What biaxial strain in the (0001) plane brings the density of AlGa3PN3 (P3m1) to a target value

Using PBE in VASP, I searched for the biaxial strain in the (0001) plane at which AlGa3PN3 (P3m1) has a density of 4.749 g/cm³, within 0.008 g/cm³. The available runs are at -0.75, 0, +0.75 and +1.5 %, and computing at any other setting was not possible.

Starting at 0 %, the result is 4.696 g/cm³. Here the physics helps: stretching a crystal usually lowers its density. With the current value too low, the search moves to -0.75 %, giving 4.751 g/cm³.

With that, the target is met within tolerance and no further runs are needed. To hit 4.749 g/cm³ exactly, interpolation between runs suggests about -0.723 %.